### Pressure needed for a chosen density in H4SeC7 (Pbca)

I want the pressure at which the density of H4SeC7 (Pbca) reaches 2.128 g/cm³, within 0.020 g/cm³. I calculate it with HSE06+D3 in VASP 6.6.1. My choice is limited to 0, 1, 2 and 4 GPa.

I start at 0 GPa. It gives 1.947 g/cm³. The value so far is too low. Since pressure raises the density, I moved to 1 GPa, which gave 2.128 g/cm³. This is close enough to 2.128 g/cm³. The search ends after two runs.